# Finding the biaxial strain in the (010) plane that gives SrAg4PbO4 (C2) a set volume per atom

Using PBE in the unnamed plane-wave code, we searched for the biaxial strain in the (010) plane giving a volume per atom of 19.209 Å³ for SrAg4PbO4 (C2), to within 0.020 Å³. Runs were possible only at -3, -1.5, 0, +1.5 and +3 %.

A first run at −1.5 % gave 18.991 Å³. +1.5 % came next and gave 19.213 Å³. It was chosen because the value had been too low and stretching a crystal usually gives it more volume. That result lay close enough to the target of 19.209 Å³, so no further runs were made. Between the runs, interpolation gave about +1.45 % for exactly 19.209 Å³.